For H12C22SN2O2 (P-1), the pressure giving a minimum direct gap of 0.59 eV within 0.02 eV is located with rVV10 calculations in the unnamed plane-wave code. Runs are restricted to 0, 1, 2, 3 and 4 GPa, and no other settings can be used.

The first run, at 0 GPa, gives 0.95 eV. With the end of the range already tried and found too high, the remaining settings all lay on one side. Of these, 2 GPa was chosen next. It gave 0.73 eV. Linear estimation from the last two runs gives about 3.3 GPa. The run is made at 3 GPa, the closest available, with the result 0.64 eV. A linear estimate from the last two runs puts the target near 3.6 GPa. At 4 GPa, the closest setting available, 0.58 eV is obtained. This result lies within the tolerance of the target value, so no further runs were made.